Here 12 films that contain zinc are screened for a band gap of 1.4 eV, within 0.1 eV. The band gap of each candidate is computed separately with LDA in the unnamed code.

The table below lists the mean nearest-neighbour distance for each candidate. The values come from earlier calculations.

<table>
<tr><th>candidate</th><th>crystal structure</th><th>film</th><th>mean nearest-neighbour distance (Å)</th></tr>
<tr><td>ZnCd2Te2Se(010)</td><td>Imm2</td><td>6.5 Å</td><td>2.59</td></tr>
<tr><td>Zn5Be15Se2S18(11-20)</td><td>–</td><td>9 Å, Se at the surface</td><td>2.07</td></tr>
<tr><td>ZnHg2Te2Se(010)</td><td>–</td><td>13 Å, Se at the surface</td><td>2.57</td></tr>
<tr><td>Zn2CdHg2Te5(010)</td><td>Cm</td><td>8.8 Å</td><td>2.63</td></tr>
<tr><td>Ba2MnZn3S6(110)</td><td>–</td><td>7 Å, Ba at the surface</td><td>2.49</td></tr>
<tr><td>Zn2AsBr(11-20)</td><td>R3m</td><td>6.1 Å</td><td>2.36</td></tr>
<tr><td>ZnCdSe2(11-20)</td><td>P3m1</td><td>8.1 Å</td><td>2.42</td></tr>
<tr><td>Mg2ZnCdO4(11-20)</td><td>P3m1</td><td>6.6 Å</td><td>1.92</td></tr>
<tr><td>Mg2MnZn3S6(110)</td><td>–</td><td>7 Å, Mg at the surface</td><td>2.44</td></tr>
<tr><td>ZnSb2(001)</td><td>Pa-3</td><td>16.4 Å</td><td>2.66</td></tr>
<tr><td>ZnBi(001)</td><td>Pbca</td><td>4.1 Å</td><td>2.55</td></tr>
<tr><td>MnZnS2(110)</td><td>P4/mmm</td><td>9.8 Å</td><td>2.40</td></tr>
</table>

The choice of candidates rests on earlier results for films that contain zinc. In these, the band gap is mostly smaller where the mean nearest-neighbour distance is larger. The first candidate, ZnCd2Te2Se(010), gives 1.1 eV. A result that is too low calls for a smaller mean nearest-neighbour distance. The candidate Ba2MnZn3S6(110) has 2.49 Å. It yields 0.0 eV. The result for Ba2MnZn3S6(110) runs against the expected trend. Thus the mean nearest-neighbour distance is not the only factor. Being below the target, this calls for a candidate with a smaller mean nearest-neighbour distance. Zn5Be15Se2S18(11-20), at 2.07 Å, gives 2.3 eV. Since the result is too high, Zn2AsBr(11-20) is chosen next for its larger mean nearest-neighbour distance of 2.36 Å. It yields 1.4 eV. This crystal is therefore the one that was sought.